Screening crystals of space group P4/mmm for a specified shear modulus

The question was which of 11 crystals of space group P4/mmm has a shear modulus of 134.2 GPa, within 3.0 GPa. The shear modulus was calculated with PET-OMat-S in UPET, for one candidate at a time.

For each candidate the mean nearest-neighbour distance was known beforehand from earlier calculations, as shown in the following table.

| candidate | mean nearest-neighbour distance (Å) |
|---|---|
| GaAuRe2 | 2.663 |
| YCd4SbO4 | 2.349 |
| Al4Co4NiRu | 2.481 |
| AlCo2Cu | 2.457 |
| ZrVN2 | 2.198 |
| NaCuCl2 | 2.667 |
| MnNi5Pd6 | 2.622 |
| Mn4Co3Ni | 2.481 |
| Al3Cu | 2.663 |
| AgSb | 3.178 |
| Al3Ni2Ag | 2.546 |

Among crystals of space group P4/mmm, earlier results indicate that the shear modulus is mostly lower where the mean nearest-neighbour distance is larger. This served as a guide in the search.

The first candidate taken was MnNi5Pd6, and its shear modulus came out as 74.2 GPa. To bring the result up, ZrVN2 was taken next, as its mean nearest-neighbour distance of 2.198 Å is smaller. It gave 135.2 GPa. This agrees with the target of 134.2 GPa within the tolerance, and the search was concluded with this crystal. In total, two runs were made.